Question: which of 12 crystals of space group P3m1 reaches a Debye temperature of 742.9 K, to within 20.0 K? Candidates are run one after another with PET-MAD-S 1.6 in UPET 0.3.1.

Earlier calculations give the mean nearest-neighbour distance of each candidate, listed below.

```
candidate   mean nearest-neighbour distance (Å)
K2Ge2SbP                                  2.844
AlGaBN3                                   1.732
Si4GeC                                    2.170
Al4SbAs3                                  2.490
Al3In3Sb5P                                2.669
AlGa4BN6                                  1.832
Al5BP2N4                                  1.893
Sc3AlGa2N6                                1.976
LaScAlN3                                  2.262
Zr3HfRe8                                  2.744
AlGa3P2N2                                 2.082
GaCuSeS                                   2.301
```

Since earlier results for crystals of space group P3m1 show a larger mean nearest-neighbour distance mostly going with a lower Debye temperature, the search follows that pattern when choosing candidates.

We start with Al4SbAs3, which gives 345.8 K. Since that is too low, we pick AlGaBN3, whose mean nearest-neighbour distance is smaller at 1.732 Å. Its result is 755.2 K. This crystal is the one we were after, and the search ends.